Searching crystals that contain tellurium for a chosen density

This search goes through 12 crystals that contain tellurium to find one with a density of 7.113 g/cm³, within 0.070 g/cm³. The density is calculated with PBE in CP2K 2026.2, one candidate at a time.

Before starting, here is the mean atomic mass of each candidate, which is already known.

| candidate | mean atomic mass (u) |
|---|---|
| Zn3CdTeSe3 (Pmm2) | 84 |
| Cd3Te2Se (C222) | 112 |
| HgSnTeSe (Ima2) | 131 |
| HgSnPb4Te6 (P-3m1) | 159 |
| Zn4TeO3 (P-43m) | 55 |
| ScAuTe2 (R3m) | 124 |
| Sn5Te4S (I4/mmm) | 114 |
| Sn3TeSeS (Imm2) | 99 |
| Hg3Te2S (I-4m2) | 148 |
| CdSn2Pb3Te6 (Amm2) | 145 |
| HfTeF2 (P4/mmm) | 86 |
| CdPbTeSe (P3m1) | 132 |

Earlier results for crystals that contain tellurium show that those with a higher mean atomic mass mostly have a higher density. We can use this to guide the choice.

As a first try, Zn4TeO3 gives 5.724 g/cm³.

This is too low, so a crystal with a higher mean atomic mass is taken next: Cd3Te2Se, with 112 u. It gives 6.078 g/cm³.

That falls short, so the next candidate is Hg3Te2S, with a higher mean atomic mass of 148 u. Its result is 7.284 g/cm³.

Using a straight line through the two latest results, the estimate is a mean atomic mass of about 143 u. Of the candidates left, CdSn2Pb3Te6 (145 u) is closest, and its result is 7.090 g/cm³.

Here we have found the crystal we wanted, after four runs.